The question addressed here is the share of Se replaced by S needed for the lattice parameter c of MgSe (wurtzite) to reach 6.793 Å within 0.002 Å. It is answered by HSE06 calculations run in the unnamed code. Calculations are available only at 0, 2.78, 4.17 and 6.25 %.

A first calculation at 6.25 % yields 6.790 Å. A value that is too low at the extreme setting of the range leaves only one direction open. The search continued with 2.78 % and obtained 6.802 Å. The runs at 2.78 % and 6.25 % fall on either side of the target. A run at 4.17 %, between the two, gives 6.798 Å. No available setting meets the tolerance. The results for 4.17 % and 6.25 %, which are neighbours, bracket the target of 6.793 Å without reaching it. Of the two, 6.25 % comes closest at 6.790 Å. Linear interpolation places the target at about 5.5 %.